### Finding the biaxial strain in the (11-20) plane that gives Sr4CdHgGe2 (R-3m) a chosen density

For Sr4CdHgGe2 (R-3m), what biaxial strain in the (11-20) plane gives a density of 6.01 g/cm³ within 0.01 g/cm³? Calculations with PBEsol, done in VASP 6.6.1, will tell us. Only a fixed set of settings is available for the runs, namely -3, -2, -1 and 0 %.

We begin at 0 % and obtain 5.83 g/cm³. The result so far is too low. Since stretching a crystal usually lowers its density, the next setting should lie on the side that corrects this, so we ran −2 %, which gave 6.01 g/cm³. This result meets the target within the tolerance, so we stopped the search at this point.